For TaRuSb (half-Heusler), we search for the share of Ta replaced by Nb at which the Poisson's ratio equals 0.343 within 0.001. All runs use PET-OMAD-S in UPET. Only 0, 25, 50, 75 and 100 % are available as settings for the runs.

A first run at 100 % returns 0.337. The first run uses the extreme setting and gives a value that is too low. Only settings on one side remain, so the search moves to 50 %, which gives 0.349. The linear estimate from the last two runs points to about 75 %. We run at 75 %, the closest available setting, and obtain 0.343. This matches the target 0.343 within the tolerance, so no further run is needed. The search uses three runs.

Below, the runs appear in the order in which we perform them.

```
share replaced (%)  Poisson's ratio
100                           0.337
50                            0.349
75                            0.343
```